In search of the right biaxial strain in the (0001) plane: the mean nearest-neighbour distance of W2TeSeS2 (P3m1)

Calculations with rev-vdW-DF2, performed in VASP 6.6.1, are used to locate the biaxial strain in the (0001) plane at which W2TeSeS2 (P3m1) has a mean nearest-neighbour distance of 2.483 Å, within 0.001 Å. Within this study, a crystal can be computed at -3, -2, -1 and 0 % only.

The first run, at 0 %, gives 2.499 Å. It is well established that stretching a crystal usually moves its atoms apart. As the current result was too high, the setting -2 % was the sensible next choice, and it returned 2.487 Å. A straight line through the last two runs reaches the target at about -2.7 %. The nearest available setting is -3 %, which gives 2.481 Å. No setting met the target. The results at -3 % and -2 %, which are neighbouring settings, bracket 2.483 Å, yet neither lies within the tolerance. The closer of the two is -3 %, at 2.481 Å, and a straight-line interpolation between them reaches the target near -2.7 %.